**The strain along [0001] under uniaxial stress that gives ZrHfGeN (R3m) a chosen density**

For ZrHfGeN (R3m), the aim is to locate the strain along [0001] under uniaxial stress at which the density equals 9.636 g/cm³ within 0.007 g/cm³. The runs below were done with PBEsol in VASP. For this question the available runs cover -3, -1.5, 0, +1.5 and +3 % only.

Starting at +3 %, the calculation gives 9.594 g/cm³. The value so far is too low, and since stretching a crystal usually lowers its density, the next setting to try is 0 %, which gives 9.665 g/cm³. A linear estimate from the last two results puts the target near +1.2 %, so the next run is at +1.5 %, the closest setting available, and gives 9.635 g/cm³. The value is close enough to the target of 9.636 g/cm³, which ends the search after three runs.